### Finding the pressure that gives Zn2GaSi (Heusler) a target mean nearest-neighbour distance

The search looks for the pressure that brings the mean nearest-neighbour distance of Zn2GaSi (Heusler) to 2.6310 Å within 0.0050 Å, using PBEsol calculations in VASP. The available settings are 0, 4, 8 and 12 GPa. Runs at other settings are not possible.

A first run at 0 GPa yields 2.7436 Å. With the value too high, the search moves toward 8 GPa because pressure usually brings the atoms closer together. That run gives 2.6641 Å. A straight line through the last two runs reaches the target at about 11.3 GPa. The nearest available setting, 12 GPa, gives 2.6342 Å. The tolerance is met, which completes the search after three runs.

Each run from this workflow appears below, in the sequence in which it was made.

| pressure (GPa) | mean nearest-neighbour distance (Å) |
|---|---|
| 0 | 2.7436 |
| 8 | 2.6641 |
| 12 | 2.6342 |